Using PBEsol in Quantum ESPRESSO, we calculate the electron affinity of 10 films with (11-20) faces one at a time until one reaches 2.211 eV, within 0.100 eV. The table lists the band gap of every candidate, taken from earlier calculations.

```json
[
  {"candidate": "ZrSiC2(11-20)", "crystal structure": "R3m", "film": "6.6 Å", "band gap (eV)": 0.749},
  {"candidate": "In2B2AsP3(11-20)", "crystal structure": "–", "film": "7 Å, As at the surface", "band gap (eV)": 0.548},
  {"candidate": "ZnCdO2(11-20)", "crystal structure": "P3m1", "film": "10.1 Å", "band gap (eV)": 0.651},
  {"candidate": "CuScO2(11-20)", "crystal structure": "P6_3/mmc", "film": "4.8 Å", "band gap (eV)": 2.027},
  {"candidate": "TaSi3C4(11-20)", "crystal structure": "P3m1", "film": "6.3 Å", "band gap (eV)": 0.484},
  {"candidate": "GaInN2(11-20)", "crystal structure": "R3m", "film": "6.7 Å", "band gap (eV)": 0.871},
  {"candidate": "Hg2TeSe(11-20)", "crystal structure": "R3m", "film": "9.0 Å", "band gap (eV)": 0.530},
  {"candidate": "Rb3Sr3Se2C3O7F3(11-20)", "crystal structure": "–", "film": "8 Å, Se at the surface", "band gap (eV)": 2.785},
  {"candidate": "LiBiO3(11-20)", "crystal structure": "R-3c", "film": "10.8 Å", "band gap (eV)": 0.171},
  {"candidate": "AlGaPN(11-20)", "crystal structure": "P3m1", "film": "8.6 Å", "band gap (eV)": 1.062}
]
```

For films with (11-20) faces, earlier results link a larger band gap to a smaller electron affinity in most cases. We let this steer the search.

We start with Hg2TeSe(11-20), whose electron affinity comes out at 4.530 eV. We need a lower value, so we choose CuScO2(11-20), with a larger band gap of 2.027 eV. Its result is 2.147 eV. This crystal meets the requirement, and we end the search.